# Selecting from films with (110) faces by electron affinity

For 8 films with (110) faces, PBEsol calculations in VASP 6.6.1 determine the electron affinity one crystal at a time until one matches 3.6 eV within 0.1 eV.

From earlier calculations, the band gap of every candidate is known:

```
candidate,crystal structure,film,band gap (eV)
MgO(110),rock salt,11.9 Å,2.13
SiC(110),zinc blende,"20.0 Å, H-capped",1.41
CuI(110),zinc blende,14.7 Å,1.46
SrF2(110),fluorite,4.1 Å,5.94
GeSn(110),zinc blende,"6.5 Å, H-capped",0.90
Al7As5P2(110),–,"14 Å, P at the surface",0.73
Si2N2O(110),Cmc2_1,14.1 Å,3.74
Ga2SeS(110),Pmn2_1,10.4 Å,1.39
```

In earlier results, films with (110) faces whose band gap is larger mostly show an electron affinity that is smaller. The choice of candidates relies on this.

Al7As5P2(110) comes first and gives an electron affinity of 4.7 eV. To bring the value down, the next candidate is MgO(110), with a larger band gap of 2.13 eV. It gives 2.5 eV. The last two results, joined by a straight line, point to a band gap of about 1.43 eV. Of the candidates left, SiC(110) lies closest with 1.41 eV. It gives 3.6 eV. This is the crystal the search looks for, so the search stops.